## Search over biaxial strain in the (001) plane for a target volume per atom in NbRuO4 (Cmmm)

The aim is to find the biaxial strain in the (001) plane at which the volume per atom of NbRuO4 (Cmmm) reaches 11.35 Å³, within 0.03 Å³. This is determined by calculations with PBE in VASP 6.6.1. Calculations are available only at -2.4, -1.2, 0, +1.2 and +2.4 %.

Starting at 0 % gave 11.45 Å³.

As the result is too high and stretching a crystal usually gives it more volume, the search was moved accordingly. With -2.4 %, 11.26 Å³ was obtained.

A linear estimate from the last two results places the target near -1.3 %. The closest available setting is -1.2 %, which gave 11.36 Å³.

The target of 11.35 Å³ is thereby met within the tolerance, and the search was stopped.